Target: a degree of spin polarisation near the Fermi level of 100.2 %, within 3.0 %, among 12 crystals that contain bismuth. Calculations run one candidate at a time, with PBEsol in GPAW. Known volume per atom of the candidates, taken from earlier calculations:

```
candidate              volume per atom (Å³)
Fe2BiPO6 (R3m)                       12.089
InCo3BiS2 (R-3m)                     15.617
BaFe2BiP (I4mm)                      20.725
BaNbMnBi2 (I-4m2)                    27.006
InCo4Bi (P-6m2)                      13.990
VMnBi2Br2 (Pm)                       25.180
MgMnBi (half-Heusler)                22.739
CaMn2CdBi4 (Pmm2)                    25.450
TiAl2BiO6 (R3)                       10.362
MnFe2BiO6 (R3)                       11.353
AlRuBi2O6 (R-3m)                     11.841
Ce2BiO2 (I4/mmm)                     20.228
```

Earlier results for crystals that contain bismuth show that those with a larger volume per atom mostly have a lower degree of spin polarisation near the Fermi level. This guides the choice.

First candidate: MgMnBi, with a degree of spin polarisation near the Fermi level of 78.5 %. That is below the target, so the next candidate should have a smaller volume per atom: BaFe2BiP, whose volume per atom is 20.725 Å³. It gives 23.2 %. The result for BaFe2BiP moved away from the target, against the rule of thumb, so the volume per atom is not all that counts. The search goes on. To raise the result, the next crystal has a smaller volume per atom: TiAl2BiO6, at 10.362 Å³. Its calculation gives 99.7 %. The search ends here, with this crystal as the answer.